Target change in volume per atom of V (bcc): scan over pressure

This search looked for the pressure at which V (bcc) had a change in volume per atom of -5.845 %, within 0.300 %. All runs used PET-MAD-S 1.6 in UPET. Runs were limited to 2.5, 5, 7.5 and 10 GPa, and the answer was sought among these settings only.

A first run was made at 5 GPa. It gave -3.941 %.

The value was above the target. Since a single run gave no direction, we tried 7.5 GPa next, which gave -5.676 %.

This was within the tolerance, and the search ended there.